### Which strain along the line at right angles to a shortest lattice vector under uniaxial stress gives Sb4Te2SeS3 (single layer) the band gap we want?

For Sb4Te2SeS3 (single layer), the aim is a band gap of 1.191 eV, within 0.010 eV. The question is what strain along the line at right angles to a shortest lattice vector under uniaxial stress gets there, and HSE06@PBE calculations in GPAW 26.7.0 answer it. Structural relaxation was done beforehand, with PBEsol. The calculations can only be run at a fixed set of settings: -2.4, -1.2, 0, +1.2 and +2.4 %.

To begin with, a calculation at 0 % yields 1.103 eV. The value is below the target. With a single point the direction is unclear, so the next run is at +1.2 %, giving 1.040 eV. A straight line through the last two runs reaches the target at about -1.7 %. The nearest available setting is -1.2 %, which gives 1.151 eV. A linear estimate puts the target at about -2.1 %. With -2.4 % as the closest available setting, the calculation returns 1.190 eV. With that, the target of 1.191 eV is met within the tolerance after four runs.

All the runs mentioned so far appear in the table below, listed in the order in which they were made.

| strain (%) | band gap (eV) |
|---|---|
| 0 | 1.103 |
| 1.2 | 1.040 |
| -1.2 | 1.151 |
| -2.4 | 1.190 |